Using r2SCAN in VASP, we compute the band gap of 10 crystals that contain caesium one by one until a candidate reaches 4.25 eV within 0.20 eV. The table below gives the formation energy of every candidate from earlier calculations.

```
candidate                  formation energy (eV/atom)
Cs3CdPb2F9 (P-3m1)                             -2.729
Cs5Sr2Bi3 (I4/mmm)                             -0.704
CsCdF3 (cubic perovskite)                      -2.734
CsRbS (P4/nmm)                                 -1.130
Cs2Se (Fdd2)                                   -1.215
CsLuSeS (P2_1/m)                               -2.017
CsPb4As3 (P4/mmm)                              -0.154
CsKAl2F8 (P-4m2)                               -3.528
Cs2Pb2BrCl5 (I4/mmm)                           -1.728
CsKAg2F6 (I422)                                -2.076
```

The choice of candidates follows a trend seen in earlier results for crystals that contain caesium. In these, a higher formation energy usually comes with a smaller band gap. The first candidate is CsLuSeS, whose band gap comes out at 2.20 eV. The value falls short of the target. We therefore choose CsCdF3, whose formation energy is lower at -2.734 eV/atom, and obtain 4.08 eV. This crystal is therefore the one we look for, and the search ends.